## Picking out a crystal of wanted density from crystals of three elements

Which of 10 crystals of three elements has a density of 5.96 g/cm³, within 0.10 g/cm³? We calculate the density one candidate at a time with LDA in VASP 6.6.1.

Each candidate's mean atomic mass is known beforehand and given below.

| candidate | structure | mean atomic mass (u) |
|---|---|---|
| Sn3Te2Se | P-3m1 | 115.05 |
| Y2AlSi2 | Immm | 52.19 |
| Ba2IrO4 | I4/mmm | 75.84 |
| GaInP2 | R3m | 61.62 |
| La2InNi2 | P4/mbm | 102.01 |
| KPbO3 | cubic perovskite | 58.86 |
| BaAlGe | P-6m2 | 78.98 |
| ZrSiO4 | I4_1/amd | 30.55 |
| Ga3AlAs4 | P-43m | 66.98 |
| SrAuSi3 | I4mm | 73.77 |

For crystals of three elements, earlier results mostly pair a higher mean atomic mass with a higher density. Candidates are picked with this in mind.

Starting from GaInP2, the calculated density is 4.62 g/cm³.

Since the result falls short, the next pick has a higher mean atomic mass: BaAlGe at 78.98 u, yielding 4.88 g/cm³.

With the result too low, we turn to La2InNi2, which has a higher mean atomic mass (102.01 u). Result: 8.13 g/cm³.

Of all the crystals tried in three runs, BaAlGe came closest, at 4.88 g/cm³. The results and the rule guiding the search point to a mean atomic mass between 78.98 u and 102.01 u for the wanted crystal, yet no untried candidate lies in that window, so the search stops without a match.